**The substitution energy across bismuth-doped crystals that contain selenium and how to hit a target**

This section looks for a crystal among 13 bismuth-doped crystals that contain selenium whose substitution energy is 0.82 eV, give or take 0.08 eV. Candidates are calculated one by one with PET-OMat-S in UPET 0.3.1.

The table below summarizes what earlier calculations give for the change in volume per atom of each candidate.

```
candidate	crystal structure	defect	change in volume (%)
Pb6Te5Se	P-3m1	Bi-doped, cell of 36 atoms	0.263
MgPbTeSe	R3m	Bi-doped, cell of 28 atoms	0.170
Cu2ZnSnSe4	I-42m	Bi-doped, cell of 32 atoms	1.136
Pb5Se3S2	C2/m	Bi-doped, cell of 30 atoms	0.052
Sn3Pb3Se5S	P3m1	Bi-doped, cell of 48 atoms	0.462
Cd2TeSe	P3m1	Bi-doped, cell of 36 atoms	0.691
PbSe	rock salt	Bi-doped, cell of 32 atoms	-0.088
Mg2Cd2Te3Se	Amm2	Bi-doped, cell of 32 atoms	1.848
ZnCdSe2	P3m1	Bi-doped, cell of 32 atoms	1.926
Zn3SeS2	P3m1	Bi-doped, cell of 24 atoms	2.831
SnPbTeSe	R3m	Bi-doped, cell of 28 atoms	-0.273
CdPb3Se4	R-3m	Bi-doped, cell of 32 atoms	0.012
Ga2TeSe2	I4_1md	Bi-doped, cell of 30 atoms	0.147
```

Among bismuth-doped crystals that contain selenium, earlier results indicate that the change in volume per atom and the substitution energy tend to rise together. This is used to guide the choice.

First up is Bi-doped CdPb3Se4, which gives 0.58 eV.

Since the result is below the target, the next candidate should have a larger change in volume per atom. We pick Bi-doped Pb6Te5Se (0.263 %), which gives 0.70 eV.

A straight line through the last two results puts the target at a change in volume per atom of about 0.514 %. Of the remaining candidates, Bi-doped Sn3Pb3Se5S (0.462 %) comes closest, and it gives 0.39 eV.

The outcome for Bi-doped Sn3Pb3Se5S runs against the rule of thumb, so the change in volume per atom cannot be all that matters. We proceed with the remaining candidates. With the result below the target, we try Bi-doped Cu2ZnSnSe4, whose change in volume per atom of 1.136 % is larger. Its result is 0.80 eV.

That settles it: this is the crystal the search set out to find.